# Finding the biaxial strain in the (0001) plane that gives Sn3N4 (P6_3/m) the wanted mean nearest-neighbour distance

Our question is this: which biaxial strain in the (0001) plane brings the mean nearest-neighbour distance of Sn3N4 (P6_3/m) to 2.0279 Å, to within 0.0010 Å? To find out, we run calculations with PBE in VASP 6.6.1. Only the settings -3, -2, -1 and 0 % can be used for the runs, so we have to pick from this list.

Our first run is at 0 %. It gives 2.0521 Å.

Our result is too high, so we need to move the setting. We know that stretching a crystal usually moves its atoms apart. That points us to -2 %, which gives 2.0351 Å.

A straight line through the last two runs reaches the target at about -2.8 %. The nearest setting available is -3 %, and it gives 2.0281 Å.

This result is within the tolerance, and we are done after three runs.